At what share of Zn replaced by Mg does the mean nearest-neighbour distance of ZnTe (zinc blende) reach 2.7203 Å, to within 0.0050 Å? In this example we answer that question with RPBE calculations in GPAW. Each calculation has to use one of the settings listed here: 0, 25, 50, 75 and 100 %.

Our first calculation is at 50 %. The result is 2.7542 Å. We are above the target, and we cannot tell from one result which way to go. A run at 0 % gives 2.7069 Å. Fitting a straight line to the last two runs puts the target at about 14 %. Running at the nearest available setting, 25 %, we obtain 2.7322 Å. Neither 0 % nor 25 % gives a result within the tolerance, even though the target of 2.7203 Å lies between them and they are adjacent settings. The closest result is 2.7322 Å, from 25 %. If we join the two results with a straight line, the target is reached at about 13 %.